Screening crystals of space group Cm that contain selenium by formation energy

Which of these 12 crystals of space group Cm that contain selenium reaches a formation energy of -1.291 eV/atom? A miss of up to 0.030 eV/atom is allowed. We compute the formation energy of one candidate after another, using PBEsol in the unnamed plane-wave code. For each candidate we already have the mean atomic mass:

| candidate | mean atomic mass (u) |
|---|---|
| ZnHg3Te2SeS | 129 |
| CaMg5Se6 | 53 |
| ScZnCuSe3 | 68 |
| MgCdSe2 | 74 |
| Cu2HgSnTeSeS2 | 90 |
| CdCu2SnSeS3 | 67 |
| GaCd2AgSe3S | 84 |
| InGe2Sb3Te4Se4 | 104 |
| Ge3SnTe2Se2 | 94 |
| Cu2HgSiSe3S | 78 |
| Ge2BiSbTeSe4 | 102 |
| ZnAg2SnSe3S | 84 |

Earlier work on crystals of space group Cm that contain selenium helps here. In those crystals, the formation energy mostly rises as the mean atomic mass rises. So we pick candidates accordingly. First up is Cu2HgSnTeSeS2, with a result of -0.239 eV/atom. A lower mean atomic mass should bring the value down. So we try CaMg5Se6, at 53 u. The result is -1.286 eV/atom. This is the crystal we were looking for.